Question: at which share of Ge replaced by Si does the linear thermal expansion coefficient at 300 K of GeO2 (rutile) reach 5.30 ×10⁻⁶/K, within 0.07 ×10⁻⁶/K? Calculations with PBEsol in VASP are used to answer it. Only the following settings can be checked: 0, 25, 50, 75 and 100 %.

Run 1 was made at 100 % and gave 4.19 ×10⁻⁶/K. Too low at the extreme setting means every candidate left lies on one side of it. The next run uses 50 % and returns 5.07 ×10⁻⁶/K. The trend is right but the step was too small, so 25 % was tried next, giving 5.29 ×10⁻⁶/K. That is within tolerance of the target, so the search stops here.